**Which of the crystals that contain arsenic has the wanted volume per atom**

Which of these 11 crystals that contain arsenic reaches a volume per atom of 21.636 Å³, to within 0.300 Å³? Candidates were calculated one by one, PET-MAD-S 1.6+D3(BJ) in UPET 0.3.1.

Known beforehand for each candidate is its mean atomic mass:

```
candidate     structure  mean atomic mass (u)
Ga2InAs3             Cm                    80
SbAsTe2Se            Cm                   106
Ga2In2SbAs2P         C2                    84
In6As5P            P3m1                    91
Al3SbAsP           Imm2                    51
AlIn2As3           P3m1                    80
SbAsTeSe2           R3m                    96
B4As3N             Pmm2                    35
AlGaIn2As4        P-42m                    78
In4SbAs3          P-43m                   101
Ga8As5P3            R3m                    64
```

Earlier results for crystals that contain arsenic show that those with a higher mean atomic mass mostly have a larger volume per atom. That guides the choice here.

1. Starting with Ga2In2SbAs2P, the volume per atom comes out as 25.783 Å³.
2. That is above target. Next is Ga8As5P3, with a lower mean atomic mass of 64 u. Result: 21.460 Å³.

That is close enough to 21.636 Å³ to be within the tolerance, so this crystal is the one sought.